We seek the biaxial strain in the (100) plane at which the volume per atom of MnFe3 (P4/mmm) reaches 11.321 Å³ within 0.020 Å³, using calculations with PET-OMat-S in UPET. Calculations are available only at 0, +1, +2 and +3 %.

At 0 %, the first run yields 11.236 Å³.

Because stretching a crystal usually gives it more volume, a value that is too low calls for +1 %. This gives 11.333 Å³.

This lies within tolerance, so the search stops after two runs.